Locating the pressure at which Ba2ZrTiO6 (Fm-3m) reaches a target minimum direct gap

Search over pressure for Ba2ZrTiO6 (Fm-3m). Goal: minimum direct gap 2.49 eV ± 0.01 eV. Each run uses revPBE in FLEUR MaX-R8.1. All crystal structures come from a prior relaxation with PBE. Runs are available only at 0, 5, 10, 15 and 20 GPa.

The first run, at 0 GPa, gives 2.35 eV. The first run used the setting at one end of the range, and its value came out too low. That leaves only the settings on one side, so 5 GPa is tried next. It gives 2.43 eV. A straight line through the last two runs reaches the target at about 8.8 GPa. The nearest available setting, 10 GPa, gives 2.50 eV. The target is 2.49 eV, and this result is within tolerance. The search ends after three runs.